The question addressed here is what biaxial strain in the (100) plane gives KPH2SO3 (Cm) a volume per atom of 14.455 Å³, within 0.020 Å³. It is answered by a sequence of PET-OMat-S+D3(BJ) calculations in UPET. Calculations are available only at the following settings: 0, +1, +2 and +3 %.

The first run, at +3 %, gives 14.600 Å³.

So far the result is too high. It is known that stretching a crystal usually gives it more volume. The search therefore moves to +1 %, which yields 14.300 Å³.

A linear estimate based on the last two results places the target near +2.0 %. The closest setting that can be used is +2 %, and it yields 14.445 Å³.

This value meets the target of 14.455 Å³ within the tolerance, which concludes the search.